This study searches 10 films that contain fluorine for an electron affinity of 0.84 eV within 0.20 eV. Each candidate is evaluated in turn with PBE as implemented in Quantum ESPRESSO 7.5.

Earlier calculations provide the mean nearest-neighbour distance for every candidate, as summarised in the following table.

```
candidate	crystal structure	film	mean nearest-neighbour distance (Å)
CaF2(111)	fluorite	9.4 Å	2.3729
Y2ClF(11-20)	R3m	7.4 Å	2.4434
MgNiF4(100)	Cmmm	6.6 Å	1.9579
Cs4RbF5(010)	C2/m	4.3 Å	2.7129
BaF2(111)	fluorite	7.2 Å	2.6555
Mg2Zn2ClF7(100)	–	13 Å, Cl at the surface	2.0591
Rb2KCrF6(110)	Fm-3m	12.7 Å	2.1818
Cd3Cl2F4(111)	–	10 Å, Cl at the surface	2.4359
SnF2(001)	P4_12_12	6.3 Å	2.2055
BaCa2F6(010)	Immm	11.7 Å	2.4235
```

The choice of candidates is guided by the observation, from earlier results for films that contain fluorine, that a larger mean nearest-neighbour distance tends to coincide with a smaller electron affinity.

We begin with Mg2Zn2ClF7(100), for which the electron affinity is 5.44 eV.

The result is above the target, so BaF2(111), with a larger mean nearest-neighbour distance of 2.6555 Å, is calculated next and gives 1.21 eV.

A straight line through the last two results places the target at a mean nearest-neighbour distance of about 2.7077 Å. Of the remaining candidates, Cs4RbF5(010) (2.7129 Å) comes closest and gives 0.92 eV.

This crystal thus satisfies the target, and the search ends after three runs in total.